It is to be found which of 15 crystals of space group R3 reaches a band gap of 3.10 eV to within 0.20 eV. For this, MS2 calculations in VASP 6.6.1 are run on one candidate at a time. The crystal structures had been relaxed with PBEsol before these calculations were made. For all candidates, the mean atomic mass is known in advance. The values are given in the following table.

```
candidate   mean atomic mass (u)
Fe4Si3Ge                    47.5
Mg2HfTiO6                   37.1
Zn2GeSnO6                   41.8
NaLiTaNbO6                  40.0
Li2NbSbO6                   32.5
Os4Si3Ge                   114.7
Mg2ZrTiO6                   28.4
Ta3V3GaGe                  104.8
V2InTlO6                    51.7
Ru4Si3Ge                    70.1
HfZn2SiO6                   43.3
Mg2TiSiO6                   22.1
Li2NbVO6                    25.4
Sc2AlGaO6                   28.3
Sc2AlBiO6                   42.2
```

The selection is guided by a trend seen in earlier results for crystals of space group R3: where the mean atomic mass is higher, the band gap is mostly smaller.

1. A first calculation was made for Mg2TiSiO6, giving 3.87 eV.
2. That is too high, so the next candidate should have a higher mean atomic mass: Li2NbSbO6, with a mean atomic mass of 32.5 u. It gives 3.11 eV.

Since this crystal meets the target, it is taken as the result of the search, which required two runs.